**Finding the biaxial strain in the (001) plane that gives Y3In5N8 (Cmm2) a chosen strain normal to the plane**

The strain normal to the plane of Y3In5N8 (Cmm2) is to be brought to 1.7 %, within 0.2 %, by a suitable choice of biaxial strain in the (001) plane. The calculations use PET-OMAD-S in UPET. Runs are possible at -2.4, -1.2, +1.2 and +2.4 %, and not at any setting in between.

The result of the first run, at +2.4 %, is −1.4 %. It is known that a crystal that is stretched in a plane usually gets thinner across it. As the value obtained so far is too low, the search moves to −1.2 %, and the result there is 0.8 %. Following a straight line through the last two runs, the target lies near −2.7 %. The next run uses −2.4 %, the nearest setting, and gives 1.6 %. Since this falls within the tolerance, the search is complete after three runs.